Here's the question. We have 9 crystals that contain oxygen. Which one has a Debye temperature of 971.39 K, within 20.00 K? We calculate the Debye temperature with r2SCAN in VASP, one candidate at a time. Here's the mean atomic mass of each candidate. That part is known already.

| candidate | mean atomic mass (u) |
|---|---|
| TiGeO4 (Cmmm) | 31 |
| CuO (wurtzite) | 40 |
| SrPd2O6 (P-31m) | 44 |
| NbAlO4 (P2/c) | 31 |
| MgO (rock salt) | 20 |
| Na3AgO (Pm-3m) | 39 |
| KTaO3 (Cmmm) | 54 |
| ReMoO6 (P4mm) | 47 |
| SrNi2O6 (P-31m) | 33 |

We look at earlier results for crystals that contain oxygen. Those with a higher mean atomic mass mostly show a lower Debye temperature. So we choose with that in mind. First candidate: SrPd2O6. Result: 352.48 K. The value is too low, so we move to a lower mean atomic mass. We take TiGeO4 (31 u) and get 782.94 K. Below target. Next is MgO, whose mean atomic mass is lower, at 20 u. We get 965.81 K. That is close enough to 971.39 K. We are done after three runs.